Target band gap of MoSeS (P3m1): scan over biaxial strain in the (0001) plane

This search looked for the biaxial strain in the (0001) plane at which MoSeS (P3m1) had a band gap of 0.483 eV, within 0.020 eV. All runs used LDA in SIESTA. The geometries came from an earlier relaxation with PBE+D3(BJ). Calculations were possible only at -0.5, 0, +0.5 and +1 %, so the search was restricted to these settings.

We started at 0 %, which gave 0.386 eV. The value was below the target. Since a single run gave no direction, we tried -0.5 % next, which gave 0.494 eV. This met the requirement, and no further runs were made. By interpolating between the runs, we estimated that exactly 0.483 eV lay at about -0.449 %.